Of 11 crystals that contain zinc, one with a formation energy of -0.2083 eV/atom, within 0.0400 eV/atom, is sought. Each candidate is calculated in turn with PBE in VASP. Earlier calculations give the following values of mean nearest-neighbour distance for the candidates.

| candidate | mean nearest-neighbour distance (Å) |
|---|---|
| MgZn2 (C2/c) | 2.7967 |
| Zn3Cd4Te6Se (R3m) | 2.7172 |
| ZnCoO2 (P3m1) | 1.9873 |
| ZnCdPt2 (P4/mmm) | 2.7276 |
| Mg3Zn3Se5S (Cm) | 2.4779 |
| Mg9ZnCd2O12 (C2/m) | 2.1353 |
| Zn3Te2S (P-3m1) | 2.7361 |
| ZnAg2SiSe4 (I-4) | 2.4299 |
| ZnHg2PbTe2S2 (P3m1) | 2.6695 |
| TiZnNi2 (Pmmm) | 2.5588 |
| TaZnSb2 (R3m) | 2.6728 |

For crystals that contain zinc, earlier results indicate that mean nearest-neighbour distance and formation energy mostly rise together: a larger mean nearest-neighbour distance usually means a higher formation energy. The next candidate is picked on this basis.

Starting with ZnCdPt2, the formation energy comes out as -0.4350 eV/atom. Below the target, so the choice moves to a larger mean nearest-neighbour distance. MgZn2 (2.7967 Å) gives -0.0465 eV/atom. Estimate (straight line, last two results): mean nearest-neighbour distance of 2.7679 Å. Remaining candidate closest to it: Zn3Te2S, 2.7361 Å. Result: -0.2259 eV/atom. -0.2259 eV/atom for Zn3Te2S is within the tolerance. Search finished after three runs.